Aim: to find the strain along [0001] under uniaxial stress at which the volume per atom of InN (wurtzite) reaches 15.26 Å³, within 0.01 Å³. Method: PBEsol+D3(BJ) calculations in VASP. Calculations can be carried out at the following settings only: 0, +0.8, +1.6 and +2.4 %.

At 0 % the first result is 15.21 Å³.

The current result is too low. It is known that stretching a crystal usually gives it more volume, so the search moves to +1.6 %, where the value is 15.31 Å³.

On a linear estimate the target lies at about +0.80 %. Of the settings available, +0.8 % is nearest. It gives 15.26 Å³.

The value is within the tolerance, which ends the search after three runs.

All calculations performed are summarised in the following table, in chronological order.

| strain (%) | volume per atom (Å³) |
|---|---|
| 0 | 15.21 |
| 1.6 | 15.31 |
| 0.8 | 15.26 |